The task: among 14 crystals of space group C2, find one whose minimum optical phonon frequency is 110.0 cm⁻¹, within 3.0 cm⁻¹. We run MACE-MPA-0 in MACE 0.3.16 for one crystal at a time. We already know the bulk modulus of each candidate from earlier calculations:

| candidate | bulk modulus (GPa) |
|---|---|
| TiWSi2Ge2 | 175 |
| Li4VSbO6 | 92 |
| SrCaAg4O4 | 34 |
| AlGaCu2Te2Se2 | 51 |
| Al8Cu3Rh | 117 |
| Al2B3As5 | 83 |
| La3Y3Ta2O14 | 124 |
| CaCu2GeSe2S2 | 47 |
| In3AgAu | 46 |
| LaTa2AlO8 | 91 |
| HfTi5C2N2 | 204 |
| TaNb3Sb4 | 148 |
| CdCu2GeSe2S2 | 59 |
| La2TaNbO8 | 112 |

Earlier results for crystals of space group C2 link the two properties: a higher bulk modulus mostly comes with a higher minimum optical phonon frequency. This holds for crystals of space group C2, and we use it to guide the choice.

1. We begin with SrCaAg4O4 and get 40.6 cm⁻¹.
2. That is too low. So next we pick a crystal with a higher bulk modulus: TaNb3Sb4, at 148 GPa. It gives 46.7 cm⁻¹.
3. The result is too low. We move to a higher bulk modulus and take HfTi5C2N2 (204 GPa). It gives 142.1 cm⁻¹.
4. A straight line through the last two results puts the target at a bulk modulus of about 185 GPa. Of the crystals left, TiWSi2Ge2 comes nearest, at 175 GPa. It gives 107.5 cm⁻¹.

That is close enough to 110.0 cm⁻¹. This crystal is the one we wanted.